Screening of crystals of space group Cm for a set band gap

Here, 12 crystals of space group Cm are candidates, and the task is to find one whose band gap is 3.5 eV, within 0.1 eV. Band gap is calculated for each in turn with G0W0@PBE in VASP. r2SCAN was used beforehand to relax the crystal structures.

Below, the known mean atomic mass is given for each candidate.

```
candidate      mean atomic mass (u)
Al2Ga4SbAs3P2                    62
BaSrTi2O6                        42
AlGa2SbAs2                       73
AlGa2InAs4                       73
Ge2TeS                           76
Mg2ZnCdSeS3                      50
AlGaB2N4                         22
Al3In3As5P                       69
Ga3As2P                          65
YGaIn4N6                         58
AlGaIn4N6                        53
MgZrS3                           42
```

Earlier results for crystals of space group Cm show that those with a higher mean atomic mass mostly have a smaller band gap, and this guides the choice.

First, AlGaIn4N6 is calculated, giving 1.2 eV.

Too low. Next comes AlGaB2N4, whose mean atomic mass is lower at 22 u, and it gives 5.5 eV.

Since the result is too high, BaSrTi2O6 is chosen for its higher mean atomic mass (42 u). It gives 3.6 eV.

The target of 3.5 eV is met by BaSrTi2O6, with 3.6 eV, after three runs.